**Targeting a prescribed maximum zone-centre phonon frequency without LO shift of Tl3Br2Cl (P-6m2) via the biaxial strain in the (0001) plane**

At which biaxial strain in the (0001) plane does Tl3Br2Cl (P-6m2) attain a maximum zone-centre phonon frequency without LO shift of 134.5 cm⁻¹ (tolerance 0.7 cm⁻¹)? This is addressed with PBE calculations performed in VASP. Calculations are available only at the following settings: -2.4, -1.2, 0, +1.2 and +2.4 %.

Starting at 0 %, the calculation returns 131.9 cm⁻¹. The result is below the target. A single run does not indicate the direction, so +1.2 % is tested next, giving 128.6 cm⁻¹. A straight line through the last two runs reaches the target at about -0.9 %. The nearest available setting, -1.2 %, gives 134.9 cm⁻¹. With this result inside the tolerance, the search concludes after three runs.